The question here is at which biaxial strain in the (110) plane the mean nearest-neighbour distance of CdZnS2 (P-4m2) reaches 2.4110 Å, to within 0.0007 Å. We answer it with vdW-DF-cx calculations in SIESTA 5.4.2. The available settings are -1.6, -0.8, 0, +0.8 and +1.6 %. Any answer therefore has to be one of these values.

Our first calculation is at 0 %. The result is 2.4067 Å. The result so far is too low. Since stretching a crystal usually moves its atoms apart, the next setting should lie on the side that corrects this, so we ran +0.8 %, which gave 2.4098 Å.

That was a step the right way, yet too small. The next run is further on, at +1.6 %, and it yields 2.4131 Å. The search ends without a setting that meets the target. The target of 2.4110 Å lies between the results for +0.8 % and +1.6 %, which are neighbouring settings, but neither result is within the tolerance. The closer of the two is +0.8 %, with 2.4098 Å. A straight line between the two results reaches the target at about +1.09 %.